Here, 11 crystals of space group I4/mmm are candidates for a mean nearest-neighbour distance of 2.269 Å, with a tolerance of 0.030 Å. Their mean nearest-neighbour distances are calculated singly with optB86b-vdW, run in VASP 6.6.1, until one fits.

The table below gives the known mean atomic mass of every candidate.

```
candidate   mean atomic mass (u)
Y2Sc3N5                     38.3
Sc3In2N5                    43.5
Hf2Ti3C2N3                  56.7
Ti2VCN2                     31.1
Hf2Cu                      140.2
Sc3Al2N5                    25.9
WSi2                        80.0
Sc3Ga2N5                    34.4
Pt2W                       191.3
ScAu2                      146.3
TaAl3                       65.5
```

Among crystals of space group I4/mmm, previous calculations indicate that a higher mean atomic mass usually goes with a larger mean nearest-neighbour distance. This trend informs which candidate to examine next.

For TaAl3, the first crystal examined, the result is 2.747 Å. The result exceeds the target, and the search turns to a lower mean atomic mass. The choice is Sc3Al2N5, at 25.9 u, which yields 2.048 Å. A linear estimate from the last two results gives a mean atomic mass of about 38.4 u. Y2Sc3N5 is nearest among those left. Its mean atomic mass is 38.3 u, and it gives 2.248 Å. This crystal fulfils the requirement, and no further candidates need to be examined.